Calculations with G0W0@PBE in VASP 6.6.1 are used to search 14 crystals that contain gallium for one whose band gap comes to 1.161 eV, allowing a deviation of 0.090 eV, with one candidate calculated at a time. Structural relaxation had been performed earlier with PBE+D3(BJ), and the resulting crystal structures were used as they were.

Each candidate's mean atomic mass is available beforehand and is given in the following table.

| candidate | mean atomic mass (u) |
|---|---|
| GaBAsN (P-6m2) | 42 |
| AlGaSeS (P3m1) | 52 |
| AlGaCl6 (C2) | 39 |
| GaInSe2 (R3m) | 86 |
| GaInTeS (R3m) | 86 |
| AlGa3Te2SeS (P3m1) | 75 |
| AlGaIn2Te4 (P3m1) | 105 |
| LaGaTe3 (P3m1) | 118 |
| Ga2TeSe (P3m1) | 87 |
| GaInS2 (Pm) | 62 |
| GaN (zinc blende) | 42 |
| Ga2SeS (P3m1) | 63 |
| Ga4Se3S (Pm) | 68 |
| Ga2TeSe (P-3m1) | 87 |

Previous results for crystals that contain gallium suggest an opposing trend: where the mean atomic mass is higher, the band gap is mostly smaller, and the search draws on this. For the first candidate, Ga2TeSe (P3m1), the result is 0.952 eV. With the value too low, the next choice is GaInSe2, which has a lower mean atomic mass of 86 u and gives 1.113 eV. This is accordingly the crystal that the search set out to find.